In this example, the question is at which biaxial strain in the (0001) plane the mean nearest-neighbour distance of La2HfPbO6 (R-3) reaches 2.215 Å, within 0.002 Å. To answer it, we run calculations with PBE in VASP 6.6.1. In this tutorial, the only settings we can run are -1.5, 0, +1.5 and +3 %.

As a first run, we take +3 %. This gives 2.233 Å. So far the value is too high. Since stretching a crystal usually moves its atoms apart, the next setting should lie on the side this points to, so we try +1.5 %. It gives 2.216 Å. Since this lies within the tolerance, no further runs are needed.